Question: at which biaxial strain in the (001) plane does the density of BaNaCeAsO6 (F-43m) reach 5.852 g/cm³, within 0.020 g/cm³? We answer this with PET-OMat-S calculations in UPET 0.3.1. Runs are only possible at -4.5, -3, -1.5 and 0 %.

At -1.5 %, the first calculation gives 5.732 g/cm³. So far the result is too low. From physics, stretching a crystal usually lowers its density. The next setting is chosen on the side this points to. -4.5 % gives 5.968 g/cm³. A straight line through the last two points hits the target near -3.0 %. Running at -3 %, the closest setting, gives 5.851 g/cm³. That is within the tolerance of the target. The search ends here.